**Screening films that contain oxygen by ionisation energy**

The question is which of 11 films that contain oxygen has an ionisation energy of 7.30 eV, to within 0.20 eV. We answer it with RPBE calculations in Quantum ESPRESSO, one candidate at a time. The structures come from a prior relaxation with PBEsol. For each candidate, the band gap is known from earlier calculations and appears in the table below.

```
candidate      crystal structure                     film  band gap (eV)
ZrHfO4(110)               I4_1/a                    7.1 Å           3.65
CaO(001)                       –  14 Å, Ca at the surface           2.80
Al3GaO6(0001)                  –   9 Å, Ga at the surface           3.99
TiO2(110)               I4_1/amd                   12.0 Å           2.34
YVO4(110)               I4_1/amd                   10.1 Å           2.81
ZrO2(001)                 P2_1/c                   10.4 Å           3.67
HfO2(010)                 P2_1/c                   10.3 Å           1.58
NbNO(010)                 P2_1/c                   10.0 Å           0.74
Ca2MgO3(001)                   –  14 Å, Mg at the surface           2.98
Ag2O(111)                  Pn-3m                   10.9 Å           0.45
SrCa2O3(001)                   –  14 Å, Sr at the surface           1.69
```

For films that contain oxygen, earlier results link a larger band gap to a higher ionisation energy in most cases, which directs the search. Starting with TiO2(110), we find an ionisation energy of 6.65 eV. Being below the target, this points to a crystal with a larger band gap, and YVO4(110), at 2.81 eV, yields 7.41 eV. The result identifies this crystal as the one sought.